The aim here is to find the pressure at which the volume per atom of ZrAg (P4/nmm) reaches 18.939 Å³ within 0.080 Å³, using PBEsol calculations in the unnamed code. Runs are available at 0, 3, 6, 9 and 12 GPa and at no other settings, which means the setting in question can only be one of these.

The first run, at 9 GPa, gives 18.172 Å³. It is known that pressure lowers the volume per atom. With the current value too low, this pointed the search toward 6 GPa, and the run there gave 18.530 Å³.

A linear estimate from the last two results places the target near 2.6 GPa. The closest setting available is 3 GPa, where the value is 18.928 Å³. Since the value is within the tolerance, the search ends at this run, having used three runs in total.